This search goes through 11 crystals of space group I-4 for a mean nearest-neighbour distance of 2.7363 Å, within 0.0300 Å. PET-OMat-S calculations in UPET 0.3.1 treat one candidate at a time. Each candidate's mean atomic mass, known beforehand, is given below.

| candidate | mean atomic mass (u) |
|---|---|
| In2AgAuS4 | 83 |
| Fe3P | 50 |
| AlGaIn2As4 | 78 |
| ZrSi4GeN8 | 28 |
| AlCuSiSe4 | 62 |
| BaNiSnTe4 | 118 |
| TiSi4GeN8 | 25 |
| Au2GePbSe4 | 124 |
| TlAgSn2P4 | 84 |
| HfSi4GeN8 | 34 |
| VBO4 | 21 |

For crystals of space group I-4, earlier results link a higher mean atomic mass to a larger mean nearest-neighbour distance in most cases, which helps pick the next candidate.

Fe3P comes first. Its mean nearest-neighbour distance is 2.2580 Å. The result falls short of the target, so a crystal with a higher mean atomic mass follows. TlAgSn2P4, with 84 u, gives 2.5402 Å. By a straight line through the two latest results, the target lies near a mean atomic mass of 108 u. BaNiSnTe4, at 118 u, is nearest and gives 2.7495 Å. The result lies within the tolerance, so this is the crystal being sought.